Among 15 films with (10-10) faces, we looked for one with a surface energy of 3.3 J/m², within 0.1 J/m². The surface energy was calculated with PBEsol in VASP, candidate by candidate.

Earlier calculations gave the mean nearest-neighbour distance of each candidate. The table lists them.

```
candidate          crystal structure    film  mean nearest-neighbour distance (Å)
HfMoP(10-10)                   P-62m   5.9 Å                               2.5330
Hf3CN2(10-10)                 P6_322   4.7 Å                               2.1108
SnPb2Te2Se(10-10)              P-3m1  11.5 Å                               2.9761
SrAg4Sb2(10-10)                 R-3m   6.8 Å                               2.8130
SiC(10-10)                 NiAs type   9.9 Å                               1.9898
FeSb(10-10)                NiAs type   6.8 Å                               2.4914
Sc2GaInO6(10-10)               P-3m1   5.8 Å                               1.9920
Pb3Te2Se(10-10)                P-3m1  15.5 Å                               3.0161
NbReSi(10-10)                  P-62m  17.7 Å                               2.5093
ZrRuP(10-10)                   P-62m  11.1 Å                               2.5018
CdAuSn2(10-10)                 P-3m1  15.6 Å                               2.7941
BaMg2(10-10)                P6_3/mmc  11.4 Å                               3.2971
Mg(10-10)                        hcp  16.5 Å                               3.1234
CuBi(10-10)                NiAs type  11.3 Å                               2.6273
Na2MgSn(10-10)              P6_3/mmc  13.0 Å                               3.0218
```

Earlier results for films with (10-10) faces showed a pattern. Those with a larger mean nearest-neighbour distance mostly had a lower surface energy. This guided the choice.

1. A first calculation on CuBi(10-10) gave a surface energy of 0.6 J/m².
2. That was too low. So a crystal with a smaller mean nearest-neighbour distance came next: SiC(10-10), with 1.9898 Å. It gave 3.3 J/m².

That result lay within the tolerance. This was the crystal looked for, found after two runs.